A search was made among 11 crystals of space group P4_2/mnm that contain fluorine for a mean nearest-neighbour distance of 1.8943 Å, within 0.0100 Å, with each candidate calculated in turn using PET-OMat-S in UPET.

The following table gives the mean atomic mass of each candidate, which was known before the search began.

| candidate | mean atomic mass (u) |
|---|---|
| CrF2 | 30 |
| ZnF2 | 34 |
| NiF2 | 32 |
| CoF2 | 32 |
| Li2CrF6 | 20 |
| CuF2 | 34 |
| PdF2 | 48 |
| MgF2 | 21 |
| MnF2 | 31 |
| FeF2 | 31 |
| Li2MnF6 | 20 |

The choice of candidates was guided by earlier results for crystals of space group P4_2/mnm that contain fluorine, in which the mean nearest-neighbour distance was mostly larger where the mean atomic mass was higher. The search began with CoF2, which gave a mean nearest-neighbour distance of 2.0513 Å. As the value exceeded the target, the next candidate was Li2CrF6, whose mean atomic mass was lower at 20 u. The result was 1.8980 Å. This crystal matched the target of 1.8943 Å, and the search ended after two runs.